Our target is a minimum direct gap of 1.21 eV, with a tolerance of 0.20 eV. The candidates are 12 crystals of three elements. We compute their minimum direct gaps one by one with r2SCAN in VASP 6.6.1. We already know the formation energy for every candidate from earlier calculations. They are collected in the following table.

| candidate | structure | formation energy (eV/atom) |
|---|---|---|
| SiGeO4 | P2/c | -2.338 |
| CaZnO2 | P-6m2 | -2.232 |
| Sc2AlN3 | P-3m1 | -1.898 |
| HfTiSe4 | P-4m2 | -1.039 |
| Cd2TeSe | I-42d | -0.651 |
| Na3BrCl2 | P-6m2 | -1.980 |
| ZnCd3Se4 | Pm | -0.762 |
| SrCa2P2 | P-3m1 | -1.339 |
| Ca4Bi2O | I4/mmm | -1.739 |
| ScTaO4 | Pc | -3.477 |
| Ca3GeS | Pm-3m | -1.080 |
| Hf2SN2 | P-3m1 | -2.064 |

Earlier results for crystals of three elements show a trend. Those with a higher formation energy mostly have a smaller minimum direct gap. We use this to guide the choice. The search begins with CaZnO2, which gives 1.70 eV. This is too high. So we choose a crystal with a higher formation energy: Na3BrCl2, with -1.980 eV/atom. It gives 4.70 eV. For Na3BrCl2, the value went the wrong way. So the formation energy does not fully determine the outcome. The search goes on. We are above the target. We therefore move to a higher formation energy. The candidate Cd2TeSe has -0.651 eV/atom and gives 1.02 eV. The result agrees with the target 1.21 eV within the tolerance. The search ends with this crystal after three runs.